Using PET-OMAD-S in UPET, I searched 11 crystals that contain phosphorus for a maximum zone-centre phonon frequency without LO shift of 359.54 cm⁻¹, within 10.00 cm⁻¹, one calculation at a time.

Before choosing, it helps to look at the bulk modulus of the candidates, which earlier calculations have already supplied. The table below gathers them.

```
candidate	structure	bulk modulus (GPa)
GaBSbP	P3m1	87.1
Al6AsP5	Pm	79.9
Ga5SbAs2P2	R3m	64.9
Al3P2N	P3m1	99.2
InB4P5	Cm	132.8
Cd3Pd3P2	Pm	103.1
In4SbP3	P-43m	56.7
In4As2PN	Pm	66.5
Al4AsP3	I-42m	78.5
Al4SbAsP2	I-42m	69.4
In2PN	P-4m2	91.0
```

Earlier results for crystals that contain phosphorus show that those with a higher bulk modulus mostly have a higher maximum zone-centre phonon frequency without LO shift, and I used this to guide my choice.

I started with In2PN, which gives 443.80 cm⁻¹. That is too high, so next comes a crystal with a lower bulk modulus: Al6AsP5, with 79.9 GPa. It gives 431.96 cm⁻¹. Since the value is too high, I chose Al4SbAsP2, with a bulk modulus of 69.4 GPa, which is lower. The result is 395.09 cm⁻¹. Drawing a straight line through the last two results, I expect the target near a bulk modulus of 59.3 GPa. The closest candidate left is In4SbP3, at 56.7 GPa, which gives 297.48 cm⁻¹. A straight line through the last two results puts the target at a bulk modulus of about 64.8 GPa. Of the remaining candidates, Ga5SbAs2P2 comes nearest (64.9 GPa), and it gives 355.07 cm⁻¹. So this is the crystal the search was meant to find.